We sought the pressure at which the mean nearest-neighbour distance of CoNi2Si6 (I4/mmm) reached 2.2973 Å to within 0.0010 Å, using CHGNet 0.3.0 calculations in the chgnet package. The search was limited to the settings for which runs were possible, namely 0, 1.5, 3, 4.5 and 6 GPa.

A first run at 6 GPa gave 2.2888 Å. The result so far was too low. It is known that pressure usually brings the atoms closer together, so 3 GPa was chosen next and gave 2.2970 Å. This was within the tolerance, and the search ended after two runs.